### Screening crystals of space group C2 for a specified minimum direct gap

Sought: one of 12 crystals of space group C2 with a minimum direct gap of 2.70 eV, within 0.10 eV. Candidates are calculated one at a time with PBEsol in VASP 6.6.1. The following table gives the known mean atomic mass of each candidate.

<table>
<tr><th>candidate</th><th>mean atomic mass (u)</th></tr>
<tr><td>ScAl2In3N6</td><td>44.0</td></tr>
<tr><td>MgZnAs2O7</td><td>32.0</td></tr>
<tr><td>ZrSiGe2O8</td><td>32.7</td></tr>
<tr><td>ZrSi2O6</td><td>27.0</td></tr>
<tr><td>CaZn2O3</td><td>36.5</td></tr>
<tr><td>HfSiGe2O8</td><td>40.0</td></tr>
<tr><td>Al2CdTe2Se2</td><td>82.8</td></tr>
<tr><td>Al3GaCd2S8</td><td>45.1</td></tr>
<tr><td>Al2Cu2TeS3</td><td>50.6</td></tr>
<tr><td>Si6GeSnO16</td><td>25.7</td></tr>
<tr><td>Ge3SnO7</td><td>40.8</td></tr>
<tr><td>LaYTa2O8</td><td>59.8</td></tr>
</table>

The choice is guided by earlier results for crystals of space group C2: a higher mean atomic mass usually comes with a smaller minimum direct gap.

Starting with CaZn2O3 gives a minimum direct gap of 1.65 eV.

The value lies below the target, so Si6GeSnO16 is chosen for its lower mean atomic mass, 25.7 u. It yields 3.91 eV.

Drawing a straight line through the two most recent results points to a mean atomic mass of roughly 31.5 u. Among the candidates left, MgZnAs2O7 lies closest, at 32.0 u, and its calculation returned 2.72 eV.

That is close enough to the target, and this crystal is the one looked for.